### Matching a required surface energy within films that contain yttrium

The question is which of 10 films that contain yttrium has a surface energy of 2.3 J/m², within 0.1 J/m². I calculate the surface energy with PET-MAD-S 1.6 in UPET, one candidate at a time.

From earlier calculations I already have the mean nearest-neighbour distance of every candidate. They are listed here.

\begin{tabular}{lrrr}
\hline
candidate & crystal structure & film & mean nearest-neighbour distance (Å) \\
\hline
YScN2(110) & P4/mmm & 4.7 Å & 2.1894 \\
YScAs2(110) & P4/mmm & 11.2 Å & 2.7709 \\
YCu(110) & CsCl type & 7.3 Å & 2.8948 \\
Y2Al3As2(001) & C2/m & 21.0 Å & 2.7327 \\
YNi2B2C(100) & I4/mmm & 7.0 Å & 1.8303 \\
Y2O3(010) & Pbcn & 11.6 Å & 2.2023 \\
Y2Sc2InN5(110) & I4/mmm & 4.7 Å & 2.2142 \\
YSc5N6(010) & Cmmm & 6.8 Å & 2.2439 \\
Y2CoAgSb2(11-20) & R3m & 4.6 Å & 2.6168 \\
YSi2(11-20) & P6/mmm & 4.1 Å & 2.6067 \\
\hline
\end{tabular}

Earlier results for films that contain yttrium show that those with a larger mean nearest-neighbour distance mostly have a lower surface energy. This relation guides the choice among the candidates. For Y2O3(010), the first candidate, I get 1.7 J/m². Below the target, so next comes YNi2B2C(100), whose mean nearest-neighbour distance is smaller at 1.8303 Å. It gives 2.3 J/m². This crystal meets the criterion, so I stopped after two runs.